# Finding the strain along [010] under uniaxial stress that gives NaZr2CoF11 (C2/m) its target transverse strain

This memo tracks a search: for NaZr2CoF11 (C2/m), what strain along [010] under uniaxial stress brings the transverse strain to 0.18 % within 0.03 %? Each run uses PET-OMat-S in UPET. For this study, runs are limited to -2, -1, +1 and +2 %, with nothing in between.

Starting point: -2 %, which gives 0.34 %.
So far the result is too high. We know that a crystal that is stretched in one direction usually shrinks across it, so that points to +1 % as the next setting. It gives -0.16 %.
From the last two runs, a linear estimate lands at about -1.0 %. The closest setting we can use is -1 %. Result: 0.17 %.
Good enough: it is inside the tolerance band around 0.18 %, so no further runs are needed.